### Tuning the mean nearest-neighbour distance of Y2Ti2O7 (Fd-3m) by share of Ti replaced by Hf

The aim here is to find the share of Ti replaced by Hf at which Y2Ti2O7 (Fd-3m) has a mean nearest-neighbour distance of 2.0868 Å, to within 0.0050 Å. The runs were done with SevenNet-l3i5+D3(BJ) in SevenNet 0.13.0. Calculations are available only at the following settings: 0, 25, 50, 75 and 100 %.

The first run, at 0 %, gives 2.0270 Å. The first run sat at one end of the available settings and its value came out too low. That leaves only the settings on one side, so the next run uses 50 %, which gives 2.0561 Å.

The last step went the right way but not far enough, so the next run is at 75 %, further on. It gives 2.0845 Å. This is within the tolerance of the target, so the search stops here after three runs.